# Finding the biaxial strain in the (001) plane that gives HfO2 (rutile) the wanted maximum zone-centre phonon frequency without LO shift

We want the biaxial strain in the (001) plane at which HfO2 (rutile) has a maximum zone-centre phonon frequency without LO shift of 795.3 cm⁻¹, give or take 6.0 cm⁻¹. I used PBE in VASP to find it. At the moment the only settings I can compute are -3, -1.5, 0, +1.5 and +3 %.

At 0 %, the first result is 777.5 cm⁻¹. That lies below the target. A second run at +1.5 % was needed to find the direction. It gives 750.5 cm⁻¹.

A straight line through the last two runs reaches the target at about −1.0 %. The nearest available setting is −1.5 %, which gives 805.0 cm⁻¹. I ran out of settings to try. The target of 795.3 cm⁻¹ is bracketed by −1.5 % and 0 %, which sit next to each other. Neither result is close enough. The best available is −1.5 %, at 805.0 cm⁻¹. Drawing a straight line between the two results, the target would fall at about −1.0 %.